# Searching crystals of four elements for a target quasiparticle mass enhancement

Which of 14 crystals of four elements has a quasiparticle mass enhancement of 1.17, within 0.05? We calculate the quasiparticle mass enhancement for one candidate at a time, with PBEsol+DMFT in w2dynamics 1.1.5 on the bands of Quantum ESPRESSO 7.5. These calculations start from structures that were already relaxed with r2SCAN. DMFT describes the paramagnet at 600 K.

For each candidate, the maximum lasting d-shell moment comes from earlier calculations. They are listed here.

```
candidate    structure  max. lasting moment of a d shell (μB)
HfTi2AlN          Cmcm                                   0.12
TiTaCN             R3m                                   0.06
Sc3Al3Ga2Ni      P-62m                                   0.00
SrCaRu2O6       P4/mmm                                   1.05
TaAlMoC         P6_3mc                                   0.08
TiTaCN            Pmm2                                   0.17
ZrHf2TiO2         C2/m                                   0.07
BaSrCu6O8         Immm                                   0.46
TiTaAlC         P6_3mc                                   0.09
Ti2VWSi4          Pmm2                                   0.28
Al4Co2RhRu      I4/mmm                                   0.14
Zr2V2C3N          R-3m                                   0.33
Ba3Nb2SnO9       P-3m1                                   0.40
SrLaNb2O6        I-42m                                   0.29
```

Earlier results give a useful hint, at least for crystals of four elements. The maximum lasting d-shell moments and quasiparticle mass enhancements mostly move together. So a candidate with a larger maximum lasting d-shell moment likely has a larger quasiparticle mass enhancement.

The first candidate is TaAlMoC. Its quasiparticle mass enhancement comes out at 1.06.

Too low. Al4Co2RhRu has a larger maximum lasting d-shell moment, namely 0.14 μB, so it comes next. It gives 1.29.

Too high. TiTaAlC has a smaller maximum lasting d-shell moment, namely 0.09 μB, so it comes next. It gives 1.06.

The result is below the target. We turn to a crystal with a larger maximum lasting d-shell moment: HfTi2AlN, at 0.12 μB. Its result is 1.14.

So the search has found its crystal. It took four runs.